Which of 11 films that contain zinc has a surface energy of 0.75 J/m², within 0.09 J/m²? The surface energy is calculated with SevenNet-0+D3(BJ) in SevenNet 0.13.0, one candidate at a time.

Table: mean nearest-neighbour distance for each candidate, taken from earlier calculations.

| candidate | crystal structure | film | mean nearest-neighbour distance (Å) |
|---|---|---|---|
| Sr2ZnBiP(010) | P2_1/m | 8.9 Å | 2.610 |
| Mg2ZnO3(001) | Immm | 13.6 Å | 2.069 |
| Mg3Zn2O5(001) | Immm | 15.1 Å | 2.085 |
| Ba3ZnN2O(110) | P4/mmm | 14.4 Å | 2.283 |
| MgZnO2(101) | I4_1/amd | 7.7 Å | 2.038 |
| InGaZnO4(11-20) | R3m | 6.7 Å | 1.950 |
| ZnHg2Te2Se(100) | I-4m2 | 6.7 Å | 2.641 |
| MgZn2O3(100) | Cmc2_1 | 4.9 Å | 1.914 |
| ZnSiN2(11-20) | R-3m | 4.2 Å | 1.891 |
| ZnTe(10-10) | wurtzite | 3.7 Å | 2.585 |
| Mg2ZnCdS4(11-20) | P3m1 | 8.1 Å | 2.376 |

The choice of candidate rests on a trend from earlier results for films that contain zinc. Those with a larger mean nearest-neighbour distance mostly show a lower surface energy. For the first candidate, MgZn2O3(100), the result is 1.23 J/m². The result is too high. With a larger mean nearest-neighbour distance of 2.085 Å, Mg3Zn2O5(001) is next and gives 2.04 J/m². The step to Mg3Zn2O5(001) went the wrong way, contrary to the rule of thumb. The mean nearest-neighbour distance is only part of the picture. With the value too high, ZnTe(10-10) is chosen next for its larger mean nearest-neighbour distance of 2.585 Å. Its result is 0.33 J/m². Joining the last two results by a straight line gives a mean nearest-neighbour distance of about 2.462 Å. Among those left, Mg2ZnCdS4(11-20), at 2.376 Å, is nearest. Its result is 0.70 J/m². The match is within the tolerance, so the search over crystals is complete.